We wish to know the biaxial strain in the (001) plane at which the mean nearest-neighbour distance of Zn5HgSe2S4 (Cm) comes to 2.383 Å, give or take 0.001 Å. Calculations with r2SCAN, carried out in the unnamed plane-wave code, will settle the question. The settings at which a run can be made are 0, +0.5, +1 and +1.5 %, and none besides.

Starting at 0 %, the result is 2.375 Å.
Our value is too low at this stage. Since stretching a crystal usually moves its atoms apart, the next setting to try is +1 %, and it gives 2.383 Å.
That result is close enough to the target of 2.383 Å, and the search ends after two runs.